**A crystal with a chosen minimum direct gap among crystals of space group I-42d**

Which of 10 crystals of space group I-42d has a minimum direct gap of 2.2 eV, within 0.1 eV? The minimum direct gap is calculated for one candidate at a time with AM05 in Quantum ESPRESSO. The structures used here had first been relaxed with PBEsol.

The candidates and their known mean atomic masses are as follows.

```
candidate,mean atomic mass (u)
MgSiN2,20.10
ZrS2,51.78
SiO2,20.03
MgSiP2,28.58
MgSiSb2,73.98
Zn2SiO4,31.83
GeO2,34.88
MgSiAs2,50.56
TiS2,37.33
SnS2,60.94
```

Among crystals of space group I-42d, a higher mean atomic mass has mostly gone with a smaller minimum direct gap in earlier results, and the search uses this.

We begin with MgSiSb2. Its minimum direct gap comes out as 1.0 eV. Since the value falls short of the target, SnS2 follows, with a lower mean atomic mass of 60.94 u. It yields 1.8 eV. Based on a straight line through the last two values, the target lies at a mean atomic mass of approximately 54.42 u. The closest candidate not yet calculated is ZrS2, at 51.78 u, and its result is 2.2 eV. This crystal is therefore the one sought, and the search ends after three runs.